Candidate by candidate, r2SCAN calculations in GPAW test 9 crystals of the CsCl type for a maximum zone-centre phonon frequency without LO shift within 7.0 cm⁻¹ of 291.9 cm⁻¹. Earlier work has calculated the volume per atom for all candidates. The table lists them.

```
candidate,volume per atom (Å³)
CdCu,15.659
NiSn,15.843
LaZn,26.427
AlNi,11.773
ScAg,19.949
MnRu,13.529
CdAg,18.679
LaAg,27.826
NbRu,15.827
```

The search draws on a trend in earlier results for crystals of the CsCl type. Those with a larger volume per atom mostly show a lower maximum zone-centre phonon frequency without LO shift.

The search starts with LaAg. Its maximum zone-centre phonon frequency without LO shift is 96.1 cm⁻¹.

Too low. We turn to MnRu, whose volume per atom is smaller at 13.529 Å³, and obtain 228.4 cm⁻¹.

Since the value lies below the target, we choose AlNi for its smaller volume per atom, 11.773 Å³. Its result is 310.9 cm⁻¹.

Here the trail runs out. To reach 291.9 cm⁻¹, the crystal should have a volume per atom between 11.773 Å³ and 13.529 Å³, judging by the results so far and the rule that steers the search. None of the remaining candidates lies in that range. The nearest result comes from AlNi, which reaches 310.9 cm⁻¹.